The aim is the pressure giving Y3Pd4 (R-3) a density of 8.17 g/cm³, within 0.02 g/cm³, found by PBE calculations in VASP. Values exist only at 0, 1, 2 and 4 GPa, with no intermediate settings.

Run one, at 0 GPa, gives 7.85 g/cm³. It is known that pressure raises the density. As the value obtained so far is too low, 2 GPa is chosen next and yields 8.01 g/cm³.

A straight line through the last two runs reaches the target at about 4.0 GPa, and the nearest available setting, 4 GPa, gives 8.17 g/cm³. The result matches the target of 8.17 g/cm³ within the tolerance, so the search ends after three runs.